At which biaxial strain in the (001) plane does the volume per atom of ZnTe (zinc blende) reach 27.791 Å³, within 0.030 Å³? We answer this with bond-order calculations in LAMMPS. The available settings are 0, +1, +2 and +3 %. Runs at any other setting are not possible.

We start at 0 %. The result is 27.389 Å³.
The last run gives a value that is too low. The next setting follows from the fact that stretching a crystal usually gives it more volume. It is +1 %, and it gives 27.595 Å³.
The linear estimate from the last two runs is about +2.0 %. The closest setting we can use is +2 %. There the result is 27.789 Å³.
The value matches 27.791 Å³ within the tolerance, and no further run is needed.

All runs described above are listed here in order.

| strain (%) | volume per atom (Å³) |
|---|---|
| 0 | 27.389 |
| 1 | 27.595 |
| 2 | 27.789 |